Which of 11 crystals with the rock-salt structure has a mean nearest-neighbour distance of 2.1664 Å, within 0.0300 Å? We compute the mean nearest-neighbour distance one candidate at a time with r2SCAN-L in VASP.

Each candidate with its known mean atomic mass:

| candidate | mean atomic mass (u) |
|---|---|
| AlP | 29.0 |
| AlTe | 77.3 |
| TaO | 98.5 |
| ZnO | 40.7 |
| CdO | 64.2 |
| TaC | 96.5 |
| GaSe | 74.3 |
| ZrN | 52.6 |
| CuO | 39.8 |
| MgO | 20.2 |
| PbS | 119.6 |

For crystals with the rock-salt structure, earlier results mostly pair a higher mean atomic mass with a larger mean nearest-neighbour distance, and this guides the search.

For CuO, the first candidate, the result is 2.1069 Å.

Too low. Next is ZnO, with the higher mean atomic mass of 40.7 u, giving 2.1492 Å.

This lies close enough to the target of 2.1664 Å, which makes this crystal the answer.